# Screening crystals that contain indium for a target minimum direct gap

The question was which of 9 crystals that contain indium had a minimum direct gap of 0.96 eV, within 0.07 eV. I calculated the minimum direct gap for one candidate at a time with r2SCAN+rVV10 in VASP. The crystal structures had been relaxed with PBEsol before these calculations.

The table below gives the known mean atomic mass of each candidate.

| candidate | structure | mean atomic mass (u) |
|---|---|---|
| AlGaIn2N4 | P3m1 | 47.80 |
| ScGa2In3As6 | Cm | 81.53 |
| Ca3In2As4 | Pnnm | 72.17 |
| Al2GaInN4 | P-42m | 36.82 |
| AlGaIn2N4 | Pm | 47.80 |
| AlInAs2 | R3m | 72.91 |
| AlGaIn2O6 | P-6m2 | 42.23 |
| AlGaIn2Sb4 | I-4 | 101.67 |
| AlIn3Sb4 | I-42m | 107.31 |

I relied on a trend seen in earlier results for crystals that contain indium: a higher mean atomic mass mostly came with a smaller minimum direct gap. First I calculated AlGaIn2Sb4. Its minimum direct gap was 0.67 eV. That was too low, so I took a crystal with a lower mean atomic mass next: ScGa2In3As6, with a mean atomic mass of 81.53 u. It gave 0.60 eV. The step to ScGa2In3As6 led away from the target, against expectation, so the mean atomic mass did not tell the whole story. The search continued. Since the value was too low, I went for Ca3In2As4, with a lower mean atomic mass of 72.17 u. It came out at 0.61 eV. The result fell short, so the next pick was AlGaIn2N4 (P3m1), which has a lower mean atomic mass (47.80 u). That gave 0.98 eV. With this crystal inside the tolerance, the search was complete after four runs.